Finding a crystal with the required minimum direct gap among crystals of space group P3m1 that contain phosphorus

Task: among 13 crystals of space group P3m1 that contain phosphorus, identify one whose minimum direct gap is 1.74 eV to within 0.05 eV. The minimum direct gap is obtained with HSE06@PBE calculations in GPAW, one crystal at a time. The crystal structures had previously been relaxed with PBE.

The table gives the known mean atomic mass of each candidate.

\begin{tabular}{lr}
\hline
candidate & mean atomic mass (u) \\
\hline
AlGa2As2P & 57.87 \\
In6AsP5 & 76.56 \\
Ga4As3P & 66.83 \\
B3P2N & 18.06 \\
B2PN & 16.65 \\
Ga3AsP2 & 57.67 \\
Al6AsP5 & 32.64 \\
AlBPN & 20.69 \\
AlGa4InP6 & 50.54 \\
AlBP2 & 24.93 \\
Ga6AsP5 & 54.01 \\
InAgPCl & 72.28 \\
AlGaSbP & 62.36 \\
\hline
\end{tabular}

For crystals of space group P3m1 that contain phosphorus, earlier results show the minimum direct gap is mostly smaller where the mean atomic mass is higher. That points the way.

The first candidate is AlGaSbP. Its minimum direct gap comes out at 0.76 eV.

Since the value falls short of the target, we choose a lower mean atomic mass: AlBPN (20.69 u), which gives 2.12 eV.

From the last two results, a straight line places the target at about 32.33 u in mean atomic mass. We take Al6AsP5 (32.64 u) and obtain 2.73 eV.

For Al6AsP5 the value moved the wrong way, so the mean atomic mass is clearly not the only factor. The search carries on. Since the value exceeds the target, we choose a higher mean atomic mass: Ga3AsP2 (57.67 u), which gives 1.75 eV.

That matches the target within the tolerance, and the search is complete after four runs.